The question considered here is which thickness of a film with (11-20) faces brings the mean nearest-neighbour distance of Mg2AsI (R3m) to 2.583 Å, to within 0.001 Å. It is answered by calculations in VASP with PBE. Runs were possible at 4.5, 6.7, 8.9 and 11.2 Å only, and the discussion below is confined to these settings.

The search begins at 8.9 Å, where the result is 2.609 Å. As the value exceeds the target and the direction of change is not yet known, a second run is carried out at 6.7 Å. It gives 2.601 Å.

The last step moved the value in the right direction but not far enough. The next calculation is therefore made further on, at 4.5 Å, and gives 2.583 Å. This is sufficiently close to the target value of 2.583 Å, and the search ends here.